**Exercise: setting the mean nearest-neighbour distance of Ti6NbN7 (R-3m) by changing the pressure**

We want to know at which pressure the mean nearest-neighbour distance of Ti6NbN7 (R-3m) comes to 2.107 Å, allowing 0.001 Å either way. r2SCAN calculations in the unnamed plane-wave code will tell us. The settings you can choose from are 0, 3, 6 and 9 GPa, and nothing in between can be run.

We start at 0 GPa and get 2.120 Å. So far the value is too high. Since pressure usually brings the atoms closer together, the next run uses 3 GPa, which gives 2.113 Å.

From a straight line through the last two points, the target should lie near 5.6 GPa. The closest setting we can use is 6 GPa, and there the result is 2.107 Å. The result is within the tolerance, and the search is finished after three runs.